This report follows a search among 12 crystals that contain germanium. The target is a volume per atom of 26.86 Å³ within 0.70 Å³, and we calculate each candidate with PBEsol in CP2K 2026.2.

For every candidate, the mean atomic mass is known in advance. The table lists it.

```
candidate           mean atomic mass (u)
Ge5Se4O (I4/mmm)                   69.50
HfSi3GeSnN8 (Pm)                   40.44
MgZnGe2O6 (R3)                     33.09
PtRuSiGe (Pmn2_1)                  99.22
GeSb2Te2Se2 (Imm2)                104.18
Pt4Si3Ge (Pm)                     117.15
HfGe2N4 (Pm)                       54.25
Si2GeSnO8 (Immm)                   31.29
Lu2Ge2O5 (P-3m1)                   63.91
GeSnTeSe (R3m)                     99.48
Ta4Co7Ge6 (Im-3m)                  92.48
Ba2ZrGeO6 (Fm-3m)                  53.45
```

The search relies on earlier results for crystals that contain germanium, in which a higher mean atomic mass mostly comes with a larger volume per atom. Our first calculation, for GeSb2Te2Se2, yields a volume per atom of 29.70 Å³. The result is too high, so we move to a crystal with a lower mean atomic mass: Ta4Co7Ge6, with 92.48 u. It gives 13.24 Å³. The linear estimate through the last two points is a mean atomic mass of 102.16 u. The nearest candidate still open is GeSnTeSe, with 99.48 u. The result is 27.32 Å³. This is the crystal in question, and the search ends after three runs.